Calculations with PBEsol in VASP 6.6.1 seek the pressure at which the maximum zone-centre phonon frequency without LO shift of ScInN2 (P4/mmm) equals 531 cm⁻¹, within 2 cm⁻¹. The possible settings are 0, 3, 6 and 12 GPa. Values between them were not calculated.

The first run is made at 0 GPa. The result is 507 cm⁻¹. A result that is too low at an extreme setting leaves settings on one side only. The search therefore continued with 6 GPa. This run gave 532 cm⁻¹. This is within the tolerance, and the search ended.